**Adjusting biaxial strain in the (010) plane to reach a set volume per atom for Ti2NbN3 (Immm)**

Calculations with r2SCAN in VASP are used to find the biaxial strain in the (010) plane at which the volume per atom of Ti2NbN3 (Immm) equals 9.492 Å³ to within 0.020 Å³. Only -3, -2, -1 and 0 % are available as settings for the runs.

Run 1 at 0 %: 9.944 Å³. The result so far is too high, and stretching a crystal usually gives it more volume. On that basis the search continues with -2 %, which returns 9.628 Å³. The last two runs, joined by a straight line, point to roughly -2.9 %. Run at -3 %: 9.479 Å³. That meets the target of 9.492 Å³ within the set tolerance, so no further runs are needed.